The strain along [100] under uniaxial stress is sought at which the mean nearest-neighbour distance of YSc2N3 (Immm) reaches 2.278 Å, within 0.001 Å. This is answered by calculations with r2SCAN in VASP. The runs are limited to -0.5, 0, +0.5 and +1 %.

A first run at 0 % gives 2.275 Å.
+1 % is chosen next. The reason is that the current value is too low and stretching a crystal usually moves its atoms apart. The run at +1 % gives 2.281 Å.
The last two runs are joined by a straight line. It meets the target at about +0.50 %. At +0.5 %, the nearest setting, 2.278 Å is found.
This is within the tolerance, and the search ends.